The pressure is sought at which Cs2PbO3 (Cmc2_1) has a minimum direct gap of 3.079 eV, to within 0.010 eV. The minimum direct gap is calculated with HSE06@PBE using GPAW 26.7.0. Structural relaxation preceded these calculations and was carried out with PBEsol. Calculations are available only at the following settings: 0, 1, 2 and 4 GPa.

Run 1 is made at 0 GPa and gives 3.003 eV. The first run used the extreme setting at one end of the available range, and its value was already too low. Only settings on one side of it could therefore raise the value, and the next run used 1 GPa, which gave 3.074 eV. This meets the target within the tolerance. In total, two runs were needed.